The biaxial strain in the (001) plane is adjusted until the basal-plane product of resistivity and mean free path of Ir (fcc) lies within 0.007 ×10⁻¹⁶ Ω m² of 3.742 ×10⁻¹⁶ Ω m². Each run uses PBE as implemented in Elk. The crystal structures had been relaxed with PBEsol before these calculations. The calculations are available only at the following settings: -3, -1.5, +1.5 and +3 %.

The first run, at −1.5 %, gives 3.709 ×10⁻¹⁶ Ω m². The first value falls below the target. A second run at −3 % is needed to find the direction, and it gives 3.740 ×10⁻¹⁶ Ω m². This result lies within the tolerance, so the search ends here.